We want the share of Pt replaced by Pd at which the lattice parameter c of Pt2SiGe (Pmn2_1) reaches 6.187 Å, within 0.010 Å, and we find it with PET-OMat-S calculations in UPET 0.3.1. We can only run calculations at 0, 25, 50, 75 and 100 %, so those are the settings we have to work with.

We begin with 100 %, which gives 6.258 Å. Starting at an end of the range, we get a value that is too high. That leaves one direction to search in. 50 % comes next and gives 6.148 Å. A straight line through the last two runs hits the target at about 68 %. The nearest setting we can use is 75 %, and it gives 6.182 Å. This one lands close enough to 6.187 Å, inside the tolerance, and the search ends.